The aim is to find the pressure at which the lattice parameter c of HfNbO4 (P-4m2) reaches 5.12 Å, within 0.01 Å. This is determined by calculations with PBE in VASP 6.6.1. No settings other than 0, 1.5, 3 and 6 GPa are accessible in the calculations.

The first run, at 0 GPa, gave 5.15 Å. As the result is too high and pressure usually shortens the lattice parameters, the search was moved accordingly. With 3 GPa, 5.10 Å was obtained. Joining the last two results by a straight line puts the target at roughly 1.8 GPa. At 1.5 GPa, the nearest available setting, the result was 5.12 Å. With this result inside the tolerance, the search was concluded after three runs.